# Selection from crystals of space group P4/mmm on the basis of volume per atom

Which of 11 crystals of space group P4/mmm has a volume per atom of 16.79 Å³, within 0.80 Å³, was determined by calculating the volume per atom of the candidates one by one with PBEsol in VASP 6.6.1.

The following table gives the known mean atomic mass for each candidate.

```json
[
  {"candidate": "SnSiO4", "mean atomic mass (u)": 35.1},
  {"candidate": "K", "mean atomic mass (u)": 39.1},
  {"candidate": "TlAu", "mean atomic mass (u)": 200.7},
  {"candidate": "NbPb", "mean atomic mass (u)": 150.1},
  {"candidate": "NiGe", "mean atomic mass (u)": 65.7},
  {"candidate": "ZrAu", "mean atomic mass (u)": 144.1},
  {"candidate": "FePt", "mean atomic mass (u)": 125.5},
  {"candidate": "ScTlBr4", "mean atomic mass (u)": 94.8},
  {"candidate": "GaPdH5", "mean atomic mass (u)": 25.9},
  {"candidate": "MnSi", "mean atomic mass (u)": 41.5},
  {"candidate": "CdPd", "mean atomic mass (u)": 109.4}
]
```

For crystals of space group P4/mmm, earlier results indicate that the volume per atom is mostly larger when the mean atomic mass is higher. This relation was applied in selecting the candidates.

The search was started with MnSi, giving 10.60 Å³. As the value was too low, NiGe was taken next because of its higher mean atomic mass of 65.7 u. A value of 12.58 Å³ was obtained. Fitting a straight line to the last two results pointed to a mean atomic mass of about 117.2 u. Next was CdPd, with 109.4 u, the nearest available. Result: 16.58 Å³. This crystal matches the target of 16.79 Å³ within the tolerance and was accordingly taken as the result of the search.